Out of 11 crystals of space group P2/m, which one has a maximum zone-centre phonon frequency without LO shift of 286.4 cm⁻¹, within 10.0 cm⁻¹? We calculate maximum zone-centre phonon frequency without LO shift one candidate at a time with PET-OMat-S in UPET. Let's start from what we have: the bulk modulus of every candidate, known from earlier calculations.

```json
[
  {"candidate": "NiIrRu2Si8", "bulk modulus (GPa)": 162.09},
  {"candidate": "TiTaNb2C4", "bulk modulus (GPa)": 284.40},
  {"candidate": "TiTaAl4", "bulk modulus (GPa)": 119.53},
  {"candidate": "Au3Pd2Pt2Rh", "bulk modulus (GPa)": 175.81},
  {"candidate": "TiVW2", "bulk modulus (GPa)": 207.34},
  {"candidate": "Ta3Nb2Ru5", "bulk modulus (GPa)": 235.69},
  {"candidate": "CoPd2Pt", "bulk modulus (GPa)": 169.71},
  {"candidate": "Nb2VRe", "bulk modulus (GPa)": 218.56},
  {"candidate": "CoAu3Sn4", "bulk modulus (GPa)": 80.38},
  {"candidate": "Ni4Hg3Sn3", "bulk modulus (GPa)": 93.69},
  {"candidate": "TiNbN2", "bulk modulus (GPa)": 269.72}
]
```

Looking at earlier results for crystals of space group P2/m, we see that a higher bulk modulus usually comes with a higher maximum zone-centre phonon frequency without LO shift. That tells us where to look.

First up is CoPd2Pt: 240.1 cm⁻¹. This is too low. A crystal with a higher bulk modulus is next. This is Au3Pd2Pt2Rh, with a bulk modulus of 175.81 GPa. It gives 195.4 cm⁻¹. So Au3Pd2Pt2Rh took us further from the target, even though bulk modulus said otherwise. Bulk modulus is only a rough guide, and the search continues. Since the result is below the target, we pick Nb2VRe with its higher bulk modulus of 218.56 GPa. That gives 280.1 cm⁻¹. So the search stops here: this crystal is the one, found after three runs.